This search looks for the biaxial strain in the (0001) plane that brings the volume per atom of ZrSnSe4 (P-3m1) to 25.662 Å³ within 0.100 Å³. All runs use MACE-MPA-0+D3(BJ) in MACE. Runs are possible at -2.4, -1.2, 0, +1.2 and +2.4 % only, so the answer has to be one of these settings.

The search begins at −1.2 %, with a result of 24.622 Å³.

The value so far is too low. Since stretching a crystal usually gives it more volume, the next setting is +1.2 %, which gives 25.656 Å³.

Here the target of 25.662 Å³ is met within the tolerance, after two runs in total.